## Crystals of two elements: search by minimum optical phonon frequency

This page follows a search among 14 crystals of two elements for a minimum optical phonon frequency of 115.18 cm⁻¹, within 6.00 cm⁻¹. Each candidate gets its own SOGGA calculation in VASP. For each candidate, we already know the volume per atom from previous calculations. The table collects these values.

| candidate | structure | volume per atom (Å³) |
|---|---|---|
| PtPb2 | fluorite | 24.8 |
| Cd2Pt | antifluorite | 21.0 |
| PtSn | NiAs type | 19.8 |
| WMo3 | Fm-3m | 15.4 |
| Ta3W | Fm-3m | 17.0 |
| CoSn | NiAs type | 16.3 |
| TaNb3 | Fm-3m | 17.4 |
| GeO2 | rutile | 9.4 |
| CoNi3 | Cu3Au type | 10.3 |
| Cu2O | Pn-3m | 12.5 |
| PdSn | NiAs type | 19.5 |
| In2Pt | antifluorite | 21.3 |
| Nb3W | Fm-3m | 16.8 |
| NbN | WC type | 10.6 |

Earlier results for crystals of two elements show that those with a larger volume per atom mostly have a lower minimum optical phonon frequency. We use this to guide the choice.

The first candidate is CoNi3, and its minimum optical phonon frequency comes out as 219.36 cm⁻¹. Since the value is too high, we try WMo3, which has a larger volume per atom (15.4 Å³). It gives 183.96 cm⁻¹. Too high, so we pick TaNb3, with a larger volume per atom of 17.4 Å³, and get 147.29 cm⁻¹. From the last two points, a straight line gave about 19.2 Å³ for the volume per atom at the target. PdSn, with 19.5 Å³, was nearest among those left and gave 115.65 cm⁻¹. So this crystal is the one we look for, found after four runs.